The biaxial strain in the (010) plane at which ZnPbS2 (Cm) reaches the wanted effective hole mass

The effective hole mass of ZnPbS2 (Cm) should come to 0.503 mₑ, within 0.006 mₑ. I searched for the biaxial strain in the (010) plane that does this, using PBEsol in GPAW. Keep in mind that the settings are limited to -1.5, -0.75, 0, +0.75 and +1.5 %.

First I tried 0 %. The result was 0.432 mₑ. The value was too low. With one point I didn't know the direction, so I tried −1.5 %. That gave 0.382 mₑ. Drawing a straight line through the last two points gives about +2.13 %. The closest I could run was +1.5 %, which gave 0.506 mₑ. This lies within the tolerance of the target. The search took three runs.